Goal: a minimum direct gap of 3.013 eV, within 0.200 eV, among 9 crystals of three elements. Method PBE0@PBE, program GPAW, one crystal per run. Crystal structures were relaxed with PBEsol before these calculations. Known mean atomic mass for all candidates:

| candidate | structure | mean atomic mass (u) |
|---|---|---|
| LuTlS2 | R-3m | 110.87 |
| Zn3CdTe4 | Cm | 102.37 |
| InAlSb2 | I-42d | 96.33 |
| Cd6TeSe5 | R3 | 99.74 |
| Si2SnO6 | C222 | 30.10 |
| InBN2 | Pmn2_1 | 38.41 |
| MgSiO3 | C2/m | 20.08 |
| ZnSiN2 | R3m | 30.37 |
| Li5BrCl4 | Immm | 25.64 |

Guide for the search: in earlier results for crystals of three elements, minimum direct gap mostly falls as mean atomic mass rises, a higher mean atomic mass going with a smaller minimum direct gap.

The first candidate, MgSiO3, gives 7.329 eV. Above target, so higher mean atomic mass next: InAlSb2, mean atomic mass 96.33 u, gives 1.817 eV. Below target, so lower mean atomic mass next: InBN2, mean atomic mass 38.41 u, gives 2.881 eV. Accepted as the crystal looked for. Total: three runs.